Pressure and the lattice parameter a of Sc (hcp)

Calculations with PBE in CP2K show at which pressure the lattice parameter a of Sc (hcp) comes to 3.2204 Å, within 0.0050 Å. The available settings are 0, 2, 4 and 6 GPa. No others can be used.

First, a run at 0 GPa. It gives 3.3200 Å. The value so far is too high. It is known that pressure usually shortens the lattice parameters. The next run therefore used 4 GPa and gave 3.2519 Å.

A linear estimate from the last two runs points to about 5.9 GPa. We run the closest setting, 6 GPa, and get 3.2231 Å. The result lies within the tolerance. No further runs are needed.